We searched for the share of Te replaced by Se that brought the transverse speed of sound of CdTe (zinc blende) to 1.57 km/s, to within 0.01 km/s, using PBEsol calculations in VASP. Only a fixed set of settings was available for the simulations: 0, 25, 50, 75 and 100 %.

Starting at 100 %, the calculation returned 1.67 km/s. An extreme setting opened the search and produced a value above the target. The next step therefore went the only way left, to 50 %, where the result was 1.59 km/s. That step went the right way but not far enough, so the next run was at 25 %, further on. It gave 1.57 km/s. That settled it. The result lay within the tolerance, and three runs had been enough.